Biaxial strain in the (0001) plane needed for the target volume per atom of InAgBr2 (P-3m1)

At which biaxial strain in the (0001) plane does the volume per atom of InAgBr2 (P-3m1) come to 31.135 Å³, within 0.050 Å³? We answer this with MACE-MPA-0 calculations in MACE. At present, runs can be done only at 0, +1.5, +3 and +4.5 %.

At 0 %, the first run gives 30.721 Å³. The value so far is too low. Since stretching a crystal usually gives it more volume, the next run used +1.5 %, which gave 31.118 Å³. That lies within tolerance of the target of 31.135 Å³. The search ends after two runs.